**Matching a wanted minimum direct gap among crystals that contain fluorine**

I had 13 crystals that contain fluorine and wanted one with a minimum direct gap of 8.16 eV, give or take 0.20 eV. Using PBEsol in Elk 10.4.9, I calculated the minimum direct gap for one candidate after another. Before these calculations, I had relaxed the crystal structures with PBE. I started from the known mean atomic mass of each candidate:

| candidate | mean atomic mass (u) |
|---|---|
| CsTlBrF (P4mm) | 109.0 |
| HgF2 (fluorite) | 79.5 |
| ScF3 (ReO3 type) | 25.5 |
| BaIF (P4/nmm) | 94.4 |
| LaOF (R-3m) | 58.0 |
| LaOF (P4/nmm) | 58.0 |
| Rb2SiF6 (Fm-3m) | 34.8 |
| AlF3 (ReO3 type) | 21.0 |
| La2AsClF2 (P4mm) | 71.0 |
| Tl2SiF6 (Fm-3m) | 61.2 |
| NaF (rock salt) | 21.0 |
| CdF2 (fluorite) | 50.1 |
| BaClF (P4/nmm) | 63.9 |

Among crystals that contain fluorine, earlier results suggest that a higher mean atomic mass mostly goes with a smaller minimum direct gap. That gave me a way to choose.

I started with CdF2, which gives 3.29 eV.

That is too low, so next comes a crystal with a lower mean atomic mass: AlF3, with 21.0 u. It gives 8.03 eV.

With this, the search is over: this crystal is the one I was after.